### Searching among crystals that contain germanium for a chosen minimum direct gap

The question here is which of 12 crystals that contain germanium has a minimum direct gap of 4.90 eV, within 0.20 eV. The minimum direct gap is calculated with LAK in VASP, one candidate at a time. The crystal structures had been relaxed beforehand with PBEsol.

For each candidate, the mean atomic mass is known in advance, as listed here.

```
candidate           mean atomic mass (u)
ZrGe2SnO6 (Amm2)                   45.12
Si3Ge (Fmm2)                       39.22
SiGePb2O8 (P-4m2)                  53.59
W2SiGeO8 (Cmm2)                    49.70
GeSnO4 (P-6m2)                     42.56
HfTiGe2O6 (P4/mmm)                 46.76
SiGePb2O8 (Cmm2)                   53.59
SiGe2 (P3m1)                       57.78
SiGe2Sn (Fmm2)                     73.01
ZrGeO4 (I4_1/a)                    37.98
Si5Ge3 (R3m)                       44.79
Hf2SiGeO8 (I-4)                    48.81
```

For crystals that contain germanium, a higher mean atomic mass mostly goes with a smaller minimum direct gap, as earlier results show. We use this to choose among the candidates.

The search opens with SiGePb2O8 (P-4m2), whose minimum direct gap is 1.19 eV.

The value lies below the target, so the next candidate should have a lower mean atomic mass. We choose ZrGeO4 (37.98 u) and obtain 4.93 eV.

This crystal is the one we were looking for, found after two runs.